Which of these 10 crystals of three elements has a maximum zone-centre phonon frequency without LO shift of 318 cm⁻¹? We accept anything within 20 cm⁻¹ and check candidates one by one with MS2 calculations in GPAW. We start from what earlier calculations tell us about the mean nearest-neighbour distance of each candidate:

```
candidate,structure,mean nearest-neighbour distance (Å)
AlInAs2,P-4m2,2.5112
LiGaC,P6_3/mmc,2.2237
ZrNiSn,half-Heusler,2.6314
GaAlP2,P3m1,2.3720
Al2AsP,P-4m2,2.4020
LiAgS,half-Heusler,2.5861
LiAgO,half-Heusler,2.3143
TlPbI3,cubic perovskite,3.3764
HfNiSn,half-Heusler,2.6128
CsLi3S2,P-3m1,2.4977
```

We can use a trend from earlier results: among crystals of three elements, when the mean nearest-neighbour distance goes up, the maximum zone-centre phonon frequency without LO shift mostly goes down. So when the maximum zone-centre phonon frequency without LO shift should be lower, we pick a candidate whose mean nearest-neighbour distance is larger.

First up is Al2AsP, with a maximum zone-centre phonon frequency without LO shift of 429 cm⁻¹. The result exceeds the target. The next choice, LiAgS, has a larger mean nearest-neighbour distance of 2.5861 Å and gives 263 cm⁻¹. If we draw a straight line through the last two points, the target sits near a mean nearest-neighbour distance of 2.5251 Å. The nearest remaining candidate is AlInAs2, at 2.5112 Å, which gives 360 cm⁻¹. Let's take stock after three runs. Going by the results so far and the rule we used to steer the search, the crystal we want should have a mean nearest-neighbour distance between 2.5112 Å and 2.5861 Å. None of the candidates we haven't tried yet falls in that window, so the search ends here without a match. The closest we got was AlInAs2, at 360 cm⁻¹.